The strain along [100] under uniaxial stress is varied until the transverse strain of NiO (P4_2/mmc) equals -0.25 % to within 0.05 %. Each run is a calculation with PBEsol in the unnamed plane-wave code. Calculations are available only at the following settings: -2, -1, +1 and +2 %.

The first run, at +2 %, gives -0.46 %. With the value too low, the relation that a crystal that is stretched in one direction usually shrinks across it determines the side on which to continue. The run at +1 % returns -0.23 %.

As this lies within the tolerance, the search terminates here. The setting at which the value would equal -0.25 % exactly is, by interpolation, about +1.09 %.